The aim is to find, among 12 crystals of space group Imm2, a crystal whose band gap is 5.025 eV to within 0.100 eV. Candidates are calculated one after another using r2SCAN0 in VASP. All calculations start from geometries previously relaxed with PBEsol. For all candidates, the mean atomic mass is available in advance, as follows.

\begin{tabular}{lr}
\hline
candidate & mean atomic mass (u) \\
\hline
ZnCd2Hg2Te5 & 133 \\
Si9Ge & 33 \\
YScAlN3 & 34 \\
NaLi2N3O6 & 15 \\
LiNO2 & 13 \\
SiGe5 & 65 \\
Al3As2P & 44 \\
YScGaN3 & 41 \\
Na2LiN3O6 & 16 \\
ZnCd2Hg2S5 & 85 \\
ZnCd2Hg2Se5 & 109 \\
NaNO2 & 17 \\
\hline
\end{tabular}

Among crystals of space group Imm2, a higher mean atomic mass has in earlier results mostly gone together with a smaller band gap. The search makes use of this tendency.

The first result, for YScAlN3, is 2.608 eV.

Since the value falls short of the target, the next candidate has a lower mean atomic mass. This is LiNO2 (13 u), which yields 5.026 eV.

This candidate satisfies the target within the tolerance, which completes the search after two runs.